We look for the strain along [001] under uniaxial stress that brings the Fermi velocity of HfN (rock salt) to 10.83 ×10⁵ m/s (tolerance 0.02 ×10⁵ m/s), calculating with optB86b-vdW in VASP 6.6.1. The choice is limited to 0, +1, +2 and +3 %. Settings in between can't be run.

Run one is at +3 % and yields 10.42 ×10⁵ m/s.

Too low on the first run, at the edge of the range. Only one direction is left to search. With +1 %, the result is 10.70 ×10⁵ m/s.

The linear estimate from the last two runs is about +0.1 %. The closest available setting is 0 %, and it gives 10.83 ×10⁵ m/s.

This meets the target, and we stop.